The question here is which of 12 crystals that contain vanadium has a formation energy of -0.5264 eV/atom, to within 0.1000 eV/atom. We calculate the formation energy for one candidate at a time with r2SCAN in VASP 6.6.1. From previous calculations, the mean nearest-neighbour distance of each candidate is as follows.

```
candidate	mean nearest-neighbour distance (Å)
TaV2 (cubic Laves)	2.66
HfVIr2O8 (C222)	1.95
V2Co3PtSi2 (Pm)	2.34
V4GeSn3 (Cm)	2.56
VWSi4 (C2/m)	2.56
TaV2N3 (Cm)	2.07
VIr3 (Cu3Au type)	2.70
VMoN2 (P-3m1)	2.09
TaVS5 (I4mm)	2.23
ZrVCN (R3m)	2.16
BaSrHfVO6 (F-43m)	2.13
Sr2TiVO6 (P4/mmm)	2.09
```

The choice is guided by earlier results for crystals that contain vanadium, in which candidates with a larger mean nearest-neighbour distance mostly have a higher formation energy.

1. We start with BaSrHfVO6, which gives -3.3581 eV/atom.
2. The value falls short of the target, which points to a larger mean nearest-neighbour distance. The next candidate is VIr3, with 2.70 Å, giving -0.5399 eV/atom.

This crystal is the one sought, which ends the search after two runs.